From 13 point defects in crystals that contain aluminium, a crystal with a substitution energy of 1.82 eV, within 0.10 eV, was sought. Each candidate was calculated individually with SevenNet-l3i5 in SevenNet. Values of the distance to the site's neighbours from earlier calculations are given for all candidates in the table that follows.

```
candidate,crystal structure,defect,mean distance to neighbours (Å)
Al3GaO6,Cm,"N-doped, cell of 30 atoms",1.936
Al6Sb3AsP2,Cm,"Sn-doped, cell of 48 atoms",2.699
TiAl6Mo,P4/mmm,"Ge-doped, cell of 32 atoms",2.795
Al2BAs3,P3m1,"Si-doped, cell of 36 atoms",2.488
Al2GaInO6,R3,"Zn-doped, cell of 40 atoms",2.153
Al2Ga4SbAs5,P3m1,"Te-doped, cell of 36 atoms",2.724
Al3InN4,P-43m,"Cd-doped, cell of 32 atoms",2.204
AlRe2,I4/mmm,"Ti-doped, cell of 27 atoms",2.854
Al6Ni2IrRu3,P4mm,"Cu-doped, cell of 24 atoms",2.608
GaAlP2,R3m,"Te-doped, +4.5% biaxial strain in the (0001) plane, cell of 28 atoms",2.709
AlNi,R-3m,"Pd-doped, +1.6% biaxial strain in the (0001) plane, cell of 32 atoms",2.686
Al3Pd2,P-3m1,"Ni-doped, cell of 30 atoms",2.641
AlGaSbAs,P3m1,"Cd-doped, cell of 36 atoms",2.756
```

The choice was guided by earlier results for point defects in crystals that contain aluminium, in which a larger distance to the site's neighbours mostly went with a lower substitution energy.

1. The first candidate was Ni-doped Al3Pd2, for which the substitution energy came out as 0.52 eV.
2. As the last result was too low, the search moved to a smaller distance to the site's neighbours and took Cu-doped Al6Ni2IrRu3 (2.608 Å), giving 0.77 eV.
3. The value was below the target. A crystal with a smaller distance to the site's neighbours, Si-doped Al2BAs3 at 2.488 Å, was calculated next and yielded -1.17 eV.
4. For Si-doped Al2BAs3, the value moved away from the target in spite of the rule of thumb. Other factors besides the distance to the site's neighbours evidently played a role, and further candidates were calculated. Since the value fell short of the target, the next candidate had a smaller distance to the site's neighbours. This was N-doped Al3GaO6 (1.936 Å), which gave 5.18 eV.
5. From the last two results, a straight line indicated a distance to the site's neighbours of about 2.228 Å. Of the crystals not yet calculated, Cd-doped Al3InN4 (2.204 Å) was closest and gave 1.86 eV.

This value agreed with the target of 1.82 eV within the tolerance, and the crystal was taken as the one sought.